We look for the strain along [110] under uniaxial stress at which Mo (bcc) has a uniaxial stress of 3.4 GPa. A deviation of up to 0.3 GPa is accepted. Each run is a PBEsol calculation with VASP 6.6.1. Runs can be done at -1, -0.5, +0.5 and +1 % and nowhere else. Any answer has to come from one of these settings.

The first run, at -1 %, gives -3.3 GPa. The search stands at a value that is too low. It is known that more stretching needs more tensile stress. Following that, the next setting is +0.5 %. It gives 1.7 GPa. A straight line through the last two runs reaches the target at about +1.01 %. The nearest available setting is +1 %, which gives 3.3 GPa. That is close enough to 3.4 GPa. We stop after three runs.